# Among crystals that contain hafnium, a crystal with the right formation energy

Which of 13 crystals that contain hafnium has a formation energy of -2.84 eV/atom, within 0.10 eV/atom? To find out, the formation energy is calculated with PBE in VASP, one candidate at a time. Previous calculations supply the starting point here, namely the volume per atom of each candidate:

| candidate | volume per atom (Å³) |
|---|---|
| MgScHfIn5O12 (C2) | 15.153 |
| HfNb (Cmmm) | 19.942 |
| Hf5GeN8 (R-3m) | 12.911 |
| Zr3Hf3N8 (Imm2) | 13.518 |
| HfTa3Si3Ge (Pm) | 16.160 |
| Hf3WSi2 (C2) | 17.499 |
| BaLiLaHf3O9 (P3m1) | 14.254 |
| HfTaFe4 (P6_3mc) | 13.540 |
| Zr3HfO8 (C2/c) | 11.468 |
| Zr3HfO8 (P-42m) | 11.469 |
| MgHf2ZnO6 (R3) | 11.716 |
| HfPd5 (F-43m) | 16.461 |
| HfTi2O6 (P-3m1) | 9.932 |

Earlier results for crystals that contain hafnium offer a useful guide: among them, a larger volume per atom mostly goes with a higher formation energy. That pattern shapes the choice of which candidate to try.

First in line is HfTi2O6, with a calculated formation energy of -2.99 eV/atom. The value lies below the target. A larger volume per atom is needed, and Zr3HfO8 (C2/c), with 11.468 Å³, gives -3.45 eV/atom. Contrary to the rule of thumb, Zr3HfO8 (C2/c) lands further from the target, a reminder that the volume per atom does not tell the whole story. The search continues from here. Being too low, the result points towards a larger volume per atom, so Zr3Hf3N8 is tried next. Its volume per atom is 13.518 Å³, and it yields -1.60 eV/atom. Following a straight line through the last two points leads to a volume per atom of about 12.144 Å³. The best match left is MgHf2ZnO6, with 11.716 Å³, and the calculation returns -2.90 eV/atom. That falls inside the tolerance, so this is the crystal the search set out to find.